Searching crystals of space group I-4m2 for a chosen maximum zone-centre phonon frequency without LO shift

Our goal is a maximum zone-centre phonon frequency without LO shift of 194.1 cm⁻¹, within 20.0 cm⁻¹, among 11 crystals of space group I-4m2. We compute the maximum zone-centre phonon frequency without LO shift of one candidate after another with PET-OMat-S in UPET. The table lists the volume per atom of every candidate, taken from earlier calculations.

| candidate | volume per atom (Å³) |
|---|---|
| Cd5TeSe4 | 31.13 |
| Sc2GeTe2Se2 | 26.90 |
| ZrPtRuSi2 | 15.84 |
| Si2PbC3 | 12.80 |
| Fe2CoNi | 11.29 |
| Ga3B2N5 | 9.17 |
| Ni3Pt3Si2Ge | 14.67 |
| NbSi2C3 | 11.79 |
| Sc2InN3 | 15.12 |
| Mg2VBiN4 | 11.55 |
| FeCoB2 | 7.90 |

Earlier results on crystals of space group I-4m2 point to a trend: where the volume per atom is larger, the maximum zone-centre phonon frequency without LO shift is mostly lower. This trend guides the choice.

First we calculate Ga3B2N5, which gives a maximum zone-centre phonon frequency without LO shift of 1002.3 cm⁻¹.

Too high. A larger volume per atom should help, so we try Cd5TeSe4 (31.13 Å³) and get 180.8 cm⁻¹.

With this crystal the search is complete after two runs, since it is the one we are looking for.